Problem: which of 8 crystals of space group R3c has a transverse speed of sound of 3.798 km/s, to within 0.020 km/s? We calculate the transverse speed of sound with r2SCAN in the unnamed plane-wave code, one candidate at a time. From earlier calculations we have the following values of mean nearest-neighbour distance for the candidates.

| candidate | mean nearest-neighbour distance (Å) |
|---|---|
| LiTaO3 | 1.94 |
| NaNbO3 | 1.99 |
| CdTiO3 | 1.94 |
| ZrCdO3 | 2.09 |
| LiNbO3 | 1.91 |
| CdSnO3 | 2.08 |
| AlGaO3 | 1.88 |
| GaInS3 | 2.41 |

Among crystals of space group R3c, a larger mean nearest-neighbour distance has so far mostly gone with a lower transverse speed of sound. This guides the choice of the next candidate.

For CdTiO3, the first crystal we calculate, the transverse speed of sound is 3.319 km/s. As the value falls short of the target, the next candidate is chosen with a smaller mean nearest-neighbour distance. This is AlGaO3 (1.88 Å), which yields 4.992 km/s. A linear estimate from the last two points suggests a mean nearest-neighbour distance near 1.92 Å. The closest remaining candidate is LiNbO3, at 1.91 Å, which gives 3.796 km/s. We have found the crystal we were looking for, after three runs.